### Strain along [111] under uniaxial stress needed for a given electronic permittivity of GeC (zinc blende)

Which strain along [111] under uniaxial stress gives GeC (zinc blende) an electronic permittivity of 8.314, within 0.020? Runs with PBE in the unnamed plane-wave code are used to find it. Runs are available only at 0, +1.2, +2.4 and +3.6 %.

The search starts at +3.6 %. The result is 8.421. The starting setting was the most extreme one available. Its value exceeded the target. Settings on the far side do not exist, so the search moved the other way. With +1.2 %, the value is 8.203. A linear estimate from the last two runs puts the target near +2.4 %. The closest setting is +2.4 %, which gives 8.302. This value lies close enough to the target of 8.314. The search is complete.